### Dependence of the volume per atom of HfO2 (rutile) on biaxial strain in the (001) plane

The biaxial strain in the (001) plane at which the volume per atom of HfO2 (rutile) reaches 12.19 Å³, within 0.05 Å³, is sought by calculations with PET-OMat-S in UPET. Runs are restricted to -3, -1.5, 0, +1.5 and +3 %.

A first run is made at +3 % and gives 13.25 Å³. Because stretching a crystal usually gives it more volume, and the value so far is too high, the search was moved to 0 %. A value of 12.70 Å³ was found. By linear estimate, the target should be reached at about -2.8 %. The next run is therefore made at -3 %, which gives 12.19 Å³. This lies within the tolerance of the target, and the search is stopped here.